We look for the biaxial strain in the (100) plane at which Al3Ga4As7 (Cm) has a volume per atom of 22.595 Å³, within 0.080 Å³. The runs use LDA in GPAW. The available settings are -2.4, -1.2, 0, +1.2 and +2.4 %. No other settings can be run.

First run: 0 %, giving 22.354 Å³.

The current value is too low, and stretching a crystal usually gives it more volume. We therefore try +2.4 % and get 23.153 Å³.

A straight line through the last two points gives about +0.7 %. The nearest available setting is +1.2 %. It yields 22.752 Å³.

We found no setting within the tolerance. The target of 22.595 Å³ lies between the values for 0 % and +1.2 %. Of these, +1.2 % is closer, at 22.752 Å³. Interpolating between the two gives roughly +0.7 %.